### Finding the biaxial strain in the (0001) plane at which BaGeF6 (R-3m) reaches a chosen density

Using GPAW with PBE, several runs were made to find the biaxial strain in the (0001) plane at which BaGeF6 (R-3m) has a density of 4.537 g/cm³, allowing a difference of 0.008 g/cm³. Only a fixed set of settings is available for the runs, namely 0, +0.8, +1.6 and +2.4 %.

The first run, at 0 %, gives 4.592 g/cm³. Because stretching a crystal usually lowers its density, and the value at this point is too high, it makes sense to move to +0.8 %. This run gave 4.539 g/cm³. This result is close enough to the target of 4.537 g/cm³, and the search stops after two runs.